Searching crystals that contain indium for a wanted effective electron mass

The search runs over 11 crystals that contain indium. The target effective electron mass is 0.15 mₑ, within 0.01 mₑ. One candidate at a time gets a vdW-DF-cx calculation in SIESTA. Here is the band gap of each candidate. We know these from earlier calculations.

| candidate | structure | band gap (eV) |
|---|---|---|
| Na10In2Se7S | Pm | 1.53 |
| AlInO3 | R-3c | 1.99 |
| Al2GaInN4 | P-42m | 1.96 |
| GaInSe2 | P6_3mc | 0.34 |
| ScAlGaInO6 | R3 | 3.00 |
| AlInAs2 | R3m | 0.49 |
| InBiO3 | C2/m | 1.48 |
| GaInS2 | R3m | 0.94 |
| GaInS2 | P6_3mc | 0.96 |
| ScGa2InO6 | R3 | 2.58 |
| Sc2GaInSe6 | R3 | 1.06 |

For crystals that contain indium, a larger band gap mostly goes with a larger effective electron mass. That is what earlier results show. So it guides which candidate we pick.

First up is ScAlGaInO6, which gives 0.32 mₑ.

That is too high. So we want a crystal whose band gap is smaller. We take InBiO3, with a band gap of 1.48 eV. It gives 0.28 mₑ.

Above target. We go to GaInSe2, with its smaller band gap of 0.34 eV, and get 0.07 mₑ.

Use the last two results for a linear estimate. It gives a band gap near 0.77 eV. The best match left is GaInS2 (R3m), at 0.94 eV, which gives 0.15 mₑ.

That result falls inside the tolerance. The search ends here with this crystal, after four runs.